Adjusting biaxial strain in the plane normal to [001] to reach a given shortest interatomic distance in TiAl3 (I4/mmm)

For TiAl3 (I4/mmm), the biaxial strain in the plane normal to [001] giving a shortest interatomic distance of 2.732 Å, within 0.006 Å, is located through PBE calculations in the unnamed plane-wave code. Calculations can be set up at -2.69, 0, +0.44 and +1.59 % and at no other settings.

At 0 %, the result is 2.719 Å. The current value is too low, and stretching a crystal usually moves its atoms apart. The search therefore moves to +0.44 %. The result there is 2.733 Å. That meets the target within the tolerance. The search stops here after two runs. Exactly 2.732 Å corresponds to roughly +0.409 %, by interpolation between the runs.